# A target minimum direct gap among crystals that contain mercury

Here the task is to find, among 15 crystals that contain mercury, a crystal whose minimum direct gap is 1.4 eV, with a tolerance of 0.1 eV. Each candidate is calculated separately with PBE+D3(BJ), running CP2K. These values rest on structures that had already been relaxed, using PBEsol rather than the present method. Each candidate comes with a known mean atomic mass, given in this table.

```
candidate     structure  mean atomic mass (u)
Mg2Cd2HgSe5         R3m                 86.89
CdHgPBr            Pmm2                105.97
Cd4HgTe5            I-4                128.82
Zn2CdHgTe4          I-4                119.27
K2HgO2           I4/mmm                 62.16
Hg3Pb3Te4Se2       P3m1                157.64
Zn3HgS4            P3m1                 65.62
Mg2Cd2HgS5          R3m                 63.43
Hg6Si2O7           C2/m                 91.45
Zn3Cd2HgSe6        P3m1                 91.28
CdHgS2             P3m1                 94.28
ZnHgSiSe2S2         P-4                 73.73
Zn3Cd2HgS6         P3m1                 67.83
Zn3Cd2HgTe6        P3m1                115.60
Zn2HgSe3           Imm2                 94.71
```

Earlier results for crystals that contain mercury show that those with a higher mean atomic mass mostly have a smaller minimum direct gap. I use this to guide my choice.

My first choice is Cd4HgTe5, with a result of 0.5 eV. That is too low, so I turn to a crystal with a lower mean atomic mass: Mg2Cd2HgSe5, at 86.89 u. It gives 0.5 eV. The result is too low. The next candidate should have a lower mean atomic mass, so I take K2HgO2, with 62.16 u, and obtain 2.3 eV. A straight line through the last two results puts the target at a mean atomic mass of about 74.53 u. Of the crystals left, ZnHgSiSe2S2 comes nearest, at 73.73 u, and it gives 1.5 eV. That meets the target 1.4 eV within the tolerance, so the search ends with this crystal.